The aim is to find, among 12 films with (100) faces, one whose ionisation energy equals 4.8 eV within 0.1 eV. Candidates are calculated one at a time with PBE, using SIESTA. Earlier calculations provide the band gap of each candidate, listed as follows.

```
candidate	crystal structure	film	band gap (eV)
AlB2N3(100)	I-4m2	5.4 Å	2.17
CsNa2BO3(100)	Pmmn	5.9 Å	1.95
Al3InO6(100)	–	12 Å, In at the surface	3.13
CsAuBr3(100)	I4/mmm	15.9 Å	1.00
Y2ScInN4(100)	I-4m2	7.2 Å	1.08
YAl3N4(100)	C2/m	14.8 Å	1.18
HfO2(100)	Pca2_1	7.9 Å	4.02
In5As4P(100)	I-4m2	4.3 Å	1.57
Si3Ge(100)	P2/m	12.8 Å, H-capped	0.88
Ga2Te5(100)	I4/m	11.8 Å	0.88
Na3Ag2Cl5(100)	C2/m	22.9 Å	2.41
SrCo2SeC(100)	I4mm	7.2 Å	0.16
```

Earlier results for films with (100) faces show that those with a larger band gap mostly have a higher ionisation energy. This guides the choice of candidates.

For CsNa2BO3(100), the first candidate, the ionisation energy comes out as 2.3 eV. Since the result falls short of the target, the next candidate has a larger band gap. This is HfO2(100) (4.02 eV), which gives 6.9 eV. From the last two results, a linear estimate suggests a band gap of about 3.07 eV. Among the remaining crystals, Al3InO6(100) (3.13 eV) is closest, and its value is 6.6 eV. This is above the target, so a crystal with a smaller band gap is next: AlB2N3(100), with 2.17 eV. It gives 5.8 eV. No untried candidate has a band gap in the interval from 1.95 eV to 2.17 eV, which is where the results and the search rule locate the wanted crystal. The search therefore stops here. The nearest result was that of AlB2N3(100), 5.8 eV.